Which of 9 crystals of space group Pa-3 that contain oxygen has an elastic constant C12 of 159.2 GPa, within 4.0 GPa? We answer this by calculating the elastic constant C12 of one candidate after another with PBEsol in the unnamed plane-wave code. The mean nearest-neighbour distance of each candidate is known from earlier calculations and is listed below.

| candidate | mean nearest-neighbour distance (Å) |
|---|---|
| LuHO2 | 1.47 |
| IrO2 | 1.99 |
| AlHO2 | 1.38 |
| TlHO2 | 1.48 |
| InHO2 | 1.46 |
| RuO2 | 1.97 |
| ScHO2 | 1.44 |
| TiO2 | 1.98 |
| HfO2 | 2.10 |

For crystals of space group Pa-3 that contain oxygen, earlier results indicate that the elastic constant C12 is mostly higher where the mean nearest-neighbour distance is larger. This trend guides the search.

1. As the first candidate, IrO2 has an elastic constant C12 of 241.6 GPa.
2. Since the result exceeds the target, the next candidate has a smaller mean nearest-neighbour distance. This is TlHO2 (1.48 Å), which gives 109.5 GPa.
3. This is below the target, so a crystal with a larger mean nearest-neighbour distance is next: RuO2, with 1.97 Å. It gives 218.1 GPa.

The results indicate that the wanted crystal should have a mean nearest-neighbour distance between 1.48 Å and 1.97 Å, in line with the rule used to select candidates. None of the candidates not yet computed lies in this range. The closest value obtained was 109.5 GPa, for TlHO2, with 159.2 GPa as the target. The search comprised three runs in total.